I sought, among 10 crystals that contain aluminium, a crystal with an effective electron mass of 0.331 mₑ within 0.020 mₑ. The effective electron mass was computed with LAK in VASP, one candidate at a time. Before these calculations, I relaxed the structures with a different method, PBE. The table below gives the band gap for each candidate, as obtained in earlier calculations.

```
candidate,structure,band gap (eV)
Al3Ga2AsP4,R3m,1.87
HfAl2PbO6,P4/mmm,2.71
Al4Sb3As,P-43m,1.26
LiAlSn2O6,Pmm2,0.50
YScAlN3,P3m1,0.99
Al3BiO6,R3,3.38
Al3In3Sb2AsP3,P31m,0.52
Al3Ga3AsP5,Pmm2,2.11
ScAlInN3,Cm,2.41
Sc2AlInO6,Cm,3.97
```

In earlier results for crystals that contain aluminium, the band gap and the effective electron mass have mostly risen together, a larger band gap going with a larger effective electron mass. I follow this trend in picking the next candidate.

1. The first candidate is HfAl2PbO6, with an effective electron mass of 0.584 mₑ.
2. Since the value exceeds the target, the next candidate should have a smaller band gap. I chose YScAlN3 (0.99 eV) and obtained 0.337 mₑ.

This crystal is the one sought, and two runs were enough to find it.